# Crystals that contain aluminium with a specified mean nearest-neighbour distance

Which of the 12 crystals that contain aluminium has a mean nearest-neighbour distance of 1.9796 Å, to within 0.0300 Å? Calculations with r2SCAN in the unnamed code answer this, taking one candidate at a time. For every candidate the mean atomic mass is available in advance:

| candidate | structure | mean atomic mass (u) |
|---|---|---|
| YScAlN3 | Cc | 34 |
| Ta3Al2W3 | R32 | 144 |
| AlAg | R-3m | 67 |
| TaAl2Cu | P4/mmm | 75 |
| AlIn3P3N | P3m1 | 60 |
| GdY3Al4O12 | Pm | 36 |
| Al5Ag | P2/m | 40 |
| Ta2Al3Ni | P6_3/mmc | 84 |
| Al2Ga4P3N3 | P3m1 | 39 |
| Y2ScAlO6 | P4/mmm | 35 |
| YAl2Si2 | P-3m1 | 40 |
| VAlC2 | R-3m | 25 |

Earlier results for crystals that contain aluminium show that those with a higher mean atomic mass mostly have a larger mean nearest-neighbour distance. This guides the choice of the next candidate. Ta2Al3Ni is calculated first. Its mean nearest-neighbour distance is 2.5776 Å. Since the value lies above the target, YScAlN3 is chosen for its lower mean atomic mass of 34 u. It yields 1.9862 Å. This crystal is the one sought, and the search ends after two runs.